This entry records a search for the share of Cs replaced by Rb at which Cs4Au7Sn2 (R-3m) attains a density of 8.18 g/cm³ to within 0.02 g/cm³, using PET-OMat-S in UPET 0.3.1. For this question the available runs cover 0, 25, 50, 75 and 100 % only.

A first calculation at 0 % returns 8.30 g/cm³. Too high at the extreme setting, so the next run moves inward. At 25 % the result is 8.19 g/cm³. The result lies within the allowed deviation from the target, so the search ends after two runs.